### Exercise: setting the mean nearest-neighbour distance of TiCoSb (half-Heusler) by changing the share of Ti replaced by Zr

The goal is to find the share of Ti replaced by Zr that brings the mean nearest-neighbour distance of TiCoSb (half-Heusler) to 2.5824 Å, with a tolerance of 0.0030 Å. Each run is an r2SCAN calculation in the unnamed plane-wave code. Keep in mind that runs exist for 0, 25, 50, 75 and 100 % only.

We start at 50 % and get 2.5749 Å. This value is below the target. With only one point, the direction is not yet clear, so we try 100 % next and get 2.6265 Å. We know the target lies between the results at 50 % and 100 %. So we calculate at 75 %, between these two, and obtain 2.5914 Å. The search ends without a match. The target of 2.5824 Å lies between the results for 50 % and 75 %, which are neighbours among the available settings, and both miss the tolerance. Of the two, 50 % comes closest with 2.5749 Å. Drawing a straight line between them puts the target at about 61 %.